The aim is to find the strain along [001] under uniaxial stress at which NiPt (P2) has a volume per atom of 13.575 Å³, to within 0.008 Å³. The runs use PBE in VASP. The settings available for the runs are -1.6, -0.8, 0, +0.8 and +1.6 %, and no others.

Run one is at +0.8 %. It gives 13.530 Å³. The current value is too low. From physics, stretching a crystal usually gives it more volume. That points us to +1.6 %, and the run gives 13.574 Å³. The value lies within the tolerance of the target, so no further runs are needed.